This section seeks the biaxial strain in the (0001) plane for which In3AsP2 (P3m1) attains an in-plane stress of 0.9 GPa, allowing a deviation of 0.2 GPa. The in-plane stress is calculated with PET-OMat-S+D3(BJ) using UPET 0.3.1. Runs were possible at -1.5, -0.75, +0.75 and +1.5 % only, and the discussion below is confined to these settings.

A first run is made at +1.5 %, yielding 1.8 GPa. At -0.75 %, the calculation gives -1.0 GPa. This setting was selected because the preceding value was too high and because more stretching needs more tensile stress. Drawing a straight line through the two most recent results, the target would be met at approximately +0.78 %. The calculation is therefore made at +0.75 %, the nearest available setting, and gives 0.9 GPa. As this value is within the tolerance of the target, the search is concluded, having required three runs in total.

For reference, the following table lists every run in the sequence in which it was performed.

```
strain (%)  in-plane stress (GPa)
1.5                           1.8
-0.75                        -1.0
0.75                          0.9
```